Our goal is a crystal with a band gap of 1.18 eV, allowing 0.05 eV either way. There are 12 crystals that contain phosphorus to choose from, and each calculation, done with HSE06@PBE in GPAW 26.7.0, covers one of them. The structures used here were relaxed beforehand with PBE. For every candidate the mean atomic mass is already known. Here it is:

```
candidate           mean atomic mass (u)
Al2In3BP6 (Cm)                        50
Al5Ga2As6P (Cm)                       54
GaAlP2 (Cm)                           40
Bi3SbPClO4 (Cm)                       88
Ga2AsP (P-4m2)                        61
AlIn3P4 (Amm2)                        62
AlGa3P4 (Cm)                          45
Al2GaP3O12 (C2)                       23
Al2Ga4Sb2AsP3 (Cm)                    62
AlIn3AsP3 (R3m)                       67
AlGa4Sb3P2 (Cm)                       73
Ga8As7P (Cm)                          70
```

To choose the next candidate, we use a trend from earlier results for crystals that contain phosphorus: where the mean atomic mass is higher, the band gap is mostly smaller. Starting with AlIn3P4, we get 1.63 eV. That's above the target. Next is AlIn3AsP3, whose mean atomic mass is higher at 67 u, and it gives 1.41 eV. A linear estimate from the last two results suggests a mean atomic mass of roughly 72 u. We take AlGa4Sb3P2, whose mean atomic mass of 73 u is nearest, and get 1.01 eV. Drawing a straight line through the last two points, we expect the target near a mean atomic mass of 70 u. The closest candidate left is Ga8As7P, at 70 u. Its result is 1.03 eV. The search ends without finding a suitable crystal. By our rule and the values computed so far, the mean atomic mass should lie between 67 u and 70 u, yet none of the remaining candidates falls there. The closest result was for Ga8As7P, which gave 1.03 eV.